**Locating a target formation energy within crystals of space group Cm that contain phosphorus**

The formation energy of 10 crystals of space group Cm that contain phosphorus is computed candidate by candidate at the PBE+D3(BJ) level in VASP 6.6.1 until a value of -0.214 eV/atom within 0.020 eV/atom is obtained.

Earlier calculations provide the mean nearest-neighbour distance of every candidate, and these values are collected below.

| candidate | mean nearest-neighbour distance (Å) |
|---|---|
| AlB5PN5 | 1.52 |
| Cd2AsPTe6 | 2.59 |
| Ga4As3P | 2.41 |
| Ti2As3P2Br3 | 2.38 |
| AlB7P2N6 | 1.53 |
| BiPN2Cl4 | 1.98 |
| As2P5Cl3 | 2.38 |
| Ti2As3P2I3 | 2.44 |
| Al6Sb3As2P | 2.47 |
| Ti2As3P2Cl3 | 2.32 |

The choice of candidates is guided by earlier results for crystals of space group Cm that contain phosphorus, in which those with a larger mean nearest-neighbour distance mostly show a higher formation energy.

For Cd2AsPTe6, chosen as the starting candidate, the formation energy is found to be -0.005 eV/atom. Since this result is too high, a crystal with a smaller mean nearest-neighbour distance is selected next: Ti2As3P2Cl3, with 2.32 Å, which gives -0.576 eV/atom. A linear estimate from the last two results puts the target near a mean nearest-neighbour distance of 2.49 Å. The nearest remaining candidate, Al6Sb3As2P, with 2.47 Å, yields -0.218 eV/atom. This crystal is therefore the one sought, and the search was ended after three runs.